Which of these 11 crystals of the WC type has a density of states near the Fermi level of 1.099 states/eV per atom, to within 0.050 states/eV per atom? We work through them one at a time with PBEsol in Quantum ESPRESSO. We did not relax the structures again here. They come from an earlier relaxation with PBE. For every candidate we already know the mean atomic mass. It is listed below.

```
candidate	mean atomic mass (u)
FeCo	57.4
AlAg	67.4
WN	98.9
CoRh	80.9
MoN	55.0
TiCu	55.7
MoP	63.5
TiTa	114.4
NbN	53.5
SiC	20.0
MgZn	44.8
```

Earlier results for crystals of the WC type show that those with a higher mean atomic mass mostly have a higher density of states near the Fermi level. We use this to guide the choice among the candidates.

Our first calculation is for MoN: 0.555 states/eV per atom. Too low. The next candidate is CoRh, with a higher mean atomic mass of 80.9 u, and it gives 1.069 states/eV per atom. That meets the target of 1.099 states/eV per atom within the tolerance, and the search stops here.